## Finding the shear strain between [110] and [001] that sets the minimum direct gap of NaTaO3 (cubic perovskite)

Which shear strain between [110] and [001] brings the minimum direct gap of NaTaO3 (cubic perovskite) to 3.340 eV within 0.006 eV? Runs with r2SCAN+SOC in the unnamed code answer this. The available settings are 0, +1.5, +3 and +4.5 %. No other settings can be run.

We start at +4.5 %. The result is 3.221 eV. The first run used an end setting and gave a value that was too low. Only settings on one side remain. The next is +3 %, which gives 3.268 eV. The linear estimate is about +0.7 %. We use 0 %, the nearest setting, and obtain 3.336 eV. The value is close enough. The search ends after three runs.